Here we look for a biaxial strain in the (001) plane that brings the volume per atom of Al2O3 (C2/m) to 9.39 Å³. The tolerance is 0.02 Å³. The runs use PBE in CP2K. Pick from -1.6, -0.8, 0, +0.8 and +1.6 %. Those are the only settings we can run.

The first try is at 0 %, and it gives 9.61 Å³. The last value was too high. Since stretching a crystal usually gives it more volume, the right move is toward -1.6 %. The result there is 9.39 Å³. The search ends here, after two runs, since this result meets the target within the tolerance.